We look for the strain along [1-100] under uniaxial stress at which Co3NiSi4 (R3) has a volume per atom of 10.746 Å³. A deviation of up to 0.009 Å³ is accepted. Each run is a MACE-MPA-0 calculation with MACE 0.3.16. Runs are only possible at -4.5, -3, -1.5 and 0 %.

At 0 %, the first calculation gives 10.815 Å³. So far the result is too high. From physics, stretching a crystal usually gives it more volume. The next setting is chosen on the side this points to. -3 % gives 10.688 Å³. A straight line through the last two runs reaches the target at about -1.6 %. The nearest available setting is -1.5 %, which gives 10.749 Å³. This value is close enough to the target of 10.746 Å³. The search took three runs.